**Locating a prescribed effective electron mass among crystals that contain oxygen**

The aim of this search is to find which of 13 crystals that contain oxygen has an effective electron mass of 0.61 mₑ, within 0.10 mₑ. The effective electron mass is calculated for one candidate at a time with PBEsol in GPAW.

Earlier calculations provide the band gap for every candidate, as set out in the following table.

| candidate | structure | band gap (eV) |
|---|---|---|
| BiSbO4 | P2_1/c | 1.520 |
| ScAl2BiO6 | R3 | 2.898 |
| Zr2SiPbO8 | I-4m2 | 2.178 |
| YAlO3 | cubic perovskite | 2.790 |
| La2TiZnO6 | Fm-3m | 2.332 |
| ScAl3O6 | R3 | 5.154 |
| V2ZnO6 | C2 | 2.506 |
| ZrHfPb2O6 | Pmm2 | 2.112 |
| ScNbO4 | Pc | 2.664 |
| Sr2Mg3As2O2 | I4/mmm | 1.206 |
| MgZn2CdSn2O8 | C2/m | 0.498 |
| Ba2ZrHf2TiPb2O12 | Fmmm | 2.755 |
| TiCO4 | P6_3mc | 3.556 |

For crystals that contain oxygen, a larger band gap has mostly been accompanied by a larger effective electron mass in earlier results. This relation is used to direct the search. The first candidate is ScAl3O6, whose effective electron mass comes out as 2.38 mₑ. The last result is too high, so a crystal with a smaller band gap was taken next: TiCO4, with a band gap of 3.556 eV. It gave 2.78 mₑ. Against expectation, the value for TiCO4 lies further from the target, so the band gap cannot account for everything. The search is continued nonetheless. As the value is too high, the search moved to a smaller band gap, taking Sr2Mg3As2O2 (1.206 eV). The outcome was 0.30 mₑ. A linear estimate from the last two results suggests a band gap of roughly 1.500 eV. The closest remaining candidate is BiSbO4, with 1.520 eV, whose calculation yielded 0.50 mₑ. A straight line through the last two results places the target at a band gap of about 1.693 eV. Of the remaining candidates, ZrHfPb2O6 comes nearest, at 2.112 eV, and it gave 0.32 mₑ. For ZrHfPb2O6, the rule of thumb did not hold: the result moved away from the target. Evidently more than the band gap is involved, and the search proceeds. As the value is too low, the search moved to a larger band gap, taking La2TiZnO6 (2.332 eV). The outcome was 0.60 mₑ. The result matches the target of 0.61 mₑ, so this is the crystal that was looked for.